**Looking through films that contain phosphorus for a crystal with a given surface energy**

Using VASP with HSE06, we go through 10 films that contain phosphorus, one at a time, to find a surface energy of 1.39 J/m² within 0.01 J/m². Here is the mean nearest-neighbour distance of each candidate, as found in earlier calculations.

| candidate | crystal structure | film | mean nearest-neighbour distance (Å) |
|---|---|---|---|
| Ga2In3P5(100) | I-4m2 | 8.0 Å | 2.43 |
| AlInP2(110) | I-42d | 6.0 Å | 2.38 |
| AlBPN(11-20) | P3m1 | 7.9 Å | 1.70 |
| Al4GaAsP4(010) | Cm | 5.8 Å | 2.35 |
| SrZn2P2(11-20) | P-3m1 | 4.0 Å | 2.48 |
| AlGa2As2P(010) | Imm2 | 5.9 Å | 2.39 |
| Al3Ga3Sb2As3P(010) | Cm | 18.4 Å | 2.45 |
| KZnP(11-20) | P6_3/mmc | 8.1 Å | 2.57 |
| Al2AsP(100) | Pmn2_1 | 9.8 Å | 2.36 |
| Al4Sb2AsP(010) | Cm | 8.3 Å | 2.45 |

For films that contain phosphorus, earlier results suggest a simple guide: a larger mean nearest-neighbour distance usually comes with a lower surface energy.

First up is AlInP2(110). Its surface energy is 0.88 J/m². We need to go up, so we try a smaller mean nearest-neighbour distance: AlBPN(11-20) at 1.70 Å, which gives 1.39 J/m². With this result within the tolerance, we have found our crystal after two runs in total.